We ask at which share of N replaced by O the lattice parameter a of Sc3GaN4 (Pmmm) reaches 3.105 Å, within 0.001 Å, and answer this with PBEsol calculations in Quantum ESPRESSO. Calculations are available only at the following settings: 0, 6.25, 12.5 and 25 %.

The first run, at 12.5 %, gives 3.114 Å. As the result is too high and the direction of change is not yet known, a second calculation at 6.25 % follows, giving 3.119 Å. From a linear estimate based on the last two runs, the target should lie near 23.7 %. A run at the nearest available setting, 25 %, gives 3.105 Å. That result is close enough to the target, so no further runs are needed. In total the search took three runs.